Finding the strain along [010] under uniaxial stress at which Ba2SrTi3O9 (Pmm2) reaches a target band gap

Calculations with PBE0 in VASP 6.6.1 are used to determine the strain along [010] under uniaxial stress at which the band gap of Ba2SrTi3O9 (Pmm2) equals 4.01 eV, within a tolerance of 0.01 eV. The crystal structures had been relaxed with PBE before these calculations. Calculations can be carried out only at the following settings: -1, 0, +1 and +2 %.

The run at +2 % serves as a starting point and gives 3.98 eV.

An extreme setting was tried first. Its result falls short of the target, which leaves settings on one side only. Next: +1 %, with 4.01 eV. This result lies within the tolerance of the target, and the search ends here.